## Adjusting the biaxial strain in the (001) plane to obtain a chosen volume per atom for Y2TaNbO8 (C2)

At which biaxial strain in the (001) plane does the volume per atom of Y2TaNbO8 (C2) come to 11.831 Å³, within 0.030 Å³? This question is answered here with PBEsol calculations in VASP 6.6.1. Only the settings -2, -1, 0, +1 and +2 % were available for the runs.

The search begins at 0 %, where the result is 12.075 Å³. Physics gives a clear hint here: stretching a crystal usually gives it more volume. With the value too high, the next setting to try was -1 %, and it produced 11.942 Å³.

A linear estimate from the last two runs puts the target near -1.8 %, so I chose the nearest available setting, -2 %, where the result is 11.810 Å³. This value is sufficiently close to the target, and so no further runs were needed.